For FeCoB (Amm2), which strain along [100] under uniaxial stress gives a density of 7.886 g/cm³, within 0.009 g/cm³? We answer this with calculations in UPET 0.3.1, using PET-OMat-S. A run may be requested at -3, -1.5, 0, +1.5 and +3 %, but not at any other setting.

At 0 %, the starting point, the result is 7.838 g/cm³. So far the result is too low. Given that stretching a crystal usually lowers its density, the setting on the side indicated is -1.5 %, and it yields 7.885 g/cm³. The value lies inside the tolerance, so the search finishes with two runs.